# Finding the share of As replaced by P that gives InAs (zinc blende) the wanted maximum zone-centre vibration frequency

For InAs (zinc blende), the maximum zone-centre vibration frequency should come to 278.0 cm⁻¹, within 4.0 cm⁻¹, and the task is to find the share of As replaced by P that does this. Calculations are made with PBE in VASP 6.6.1. Runs are possible only at the following settings: 0, 25, 50, 75 and 100 %.

I start at 50 %, which gives 289.4 cm⁻¹. Too high so far. Since a single run gives no direction, a second one follows at 100 %, with 305.7 cm⁻¹. Linearly, the last two runs point to about 15 %. The run at 25 %, as close as the settings allow, gives 279.0 cm⁻¹. This lies within the tolerance of the target, so the search ends here.